This search goes through 13 crystals of space group Amm2 to find one whose formation energy is -2.381 eV/atom, within 0.100 eV/atom. Candidates are run one at a time with PBEsol in the unnamed code. The table below lists the mean atomic mass of each candidate, which is already known.

| candidate | mean atomic mass (u) |
|---|---|
| TiWO5 | 44.53 |
| Ta2Nb3CN4 | 70.87 |
| Ti3PtSi4 | 56.38 |
| NaZr2FeO6 | 35.73 |
| Al3NiCuRu | 50.71 |
| Al4SiSnO10 | 25.92 |
| TaMnB2 | 64.38 |
| MnFe3CoNi3 | 57.19 |
| V2Si3Ge | 43.13 |
| KZr2AlO6 | 34.45 |
| InAgSn | 113.80 |
| Ag5PS4I2 | 79.36 |
| Ta2WCN2 | 97.63 |

To choose the next candidate, the workflow relies on earlier results for crystals of space group Amm2: in these, a higher mean atomic mass mostly comes with a higher formation energy.

The search begins with Ta2WCN2, whose formation energy is -0.906 eV/atom.

The target lies below this result, so the search continues with TaMnB2, which has a lower mean atomic mass of 64.38 u. It yields -0.608 eV/atom.

The result for TaMnB2 moved away from the target, against the rule of thumb, so the mean atomic mass is not all that counts. The search goes on. Since the value is too high, we pick KZr2AlO6, whose mean atomic mass is lower at 34.45 u. The calculation gives -2.844 eV/atom.

The linear estimate from the last two results is a mean atomic mass of about 40.65 u. We take V2Si3Ge, the nearest candidate left with 43.13 u, and obtain -0.429 eV/atom.

From a straight line through the last two points, the target should lie near a mean atomic mass of 36.11 u. Among the remaining candidates, NaZr2FeO6 (35.73 u) is closest, and it yields -2.383 eV/atom.

Its result is within the tolerance, so the search stops here with this crystal as the answer.